# Locating a desired value of elastic constant C44 among crystals of three elements

Which of 11 crystals of three elements comes to an elastic constant C44 of 31 GPa, within 4 GPa, was determined through successive SevenNet-l3i5 calculations in SevenNet 0.13.0, one candidate per run.

The volume per atom of each candidate is known from earlier calculations and is listed in the following table.

```
candidate,structure,volume per atom (Å³)
HfVNi2,P4/mmm,14.17
Ta2AsP,P-6m2,16.93
MnAlNi,P6_3/mmc,12.27
Li8GeO6,R-3,8.38
Al2Ni9Ge,P4/mmm,11.29
In3SbP2,I-4m2,29.67
ScInSe3,R-3c,26.60
AlNi2Cu,P4/mmm,11.48
FeCoNi6,P4/mmm,10.92
TiTaFe2,Heusler,13.71
Mg5Zn2O7,I4/mmm,9.82
```

In earlier results for crystals of three elements, the elastic constant C44 mostly falls as the volume per atom rises, and this relation guided which candidate came next.

The search begins with Ta2AsP, which gives 142 GPa. Too high a value calls for a larger volume per atom, so In3SbP2, with 29.67 Å³, follows and gives 28 GPa. Its result meets the target of 31 GPa within the tolerance, which identifies it as the crystal sought.